We looked for the share of Ti replaced by Hf at which the band gap of Ti3VO8 (Cm) comes to 0.531 eV, give or take 0.020 eV. All runs were done with PBE in VASP. We only have calculations at 0, 33.3, 66.7 and 100 %, so those are the settings to choose from.

A first calculation at 33.3 % comes out at 0.363 eV. That is too low, and one run doesn't show which way to go, so a second run follows at 100 %. It gives 0.697 eV. The last two points, joined by a straight line, hit the target at about 67 %. At 66.7 %, the nearest setting on offer, the result is 0.520 eV. That is within the tolerance, so the search stops here.